**Searching films with (100) faces that contain nitrogen for a given ionisation energy**

Among 11 films with (100) faces that contain nitrogen, which one has an ionisation energy of 3.12 eV to within 0.10 eV? I find out by calculating candidates one by one with PBEsol, in VASP.

Earlier calculations give the following values of band gap for the candidates.

| candidate | crystal structure | film | band gap (eV) |
|---|---|---|---|
| Ga5P4N(100) | Imm2 | 3.7 Å | 2.024 |
| RbPC2N2(100) | – | 9 Å, P at the surface | 2.817 |
| SiGeN2O(100) | – | 10 Å, N at the surface | 2.870 |
| Y2Sc3N5(100) | C2/m | 19.0 Å | 0.307 |
| La4H3N3(100) | P2/m | 6.0 Å | 1.546 |
| La2Si3N4O3(100) | P-42_1m | 3.9 Å | 2.665 |
| NaScZn4N4(100) | P2/m | 11.5 Å | 0.798 |
| AlGa2N3(100) | Cmc2_1 | 4.7 Å | 1.526 |
| TaNO(100) | C2/m | 18.7 Å | 2.159 |
| Sc3AlIn2N6(100) | C2/m | 14.3 Å | 0.404 |
| Mg2SiSnN4(100) | I-4 | 11.8 Å | 0.190 |

Among films with (100) faces that contain nitrogen, a larger band gap has mostly gone with a higher ionisation energy in earlier results. I let this guide which candidate to try.

La4H3N3(100) comes first and gives 3.95 eV. The value exceeds the target. Next comes NaScZn4N4(100), with a smaller band gap of 0.798 eV, and it gives 3.68 eV. Since the result lies above the target, I choose a candidate with a smaller band gap. It is Y2Sc3N5(100) (0.307 eV), and the result is 3.10 eV. This crystal meets the target of 3.12 eV, so the search ends here.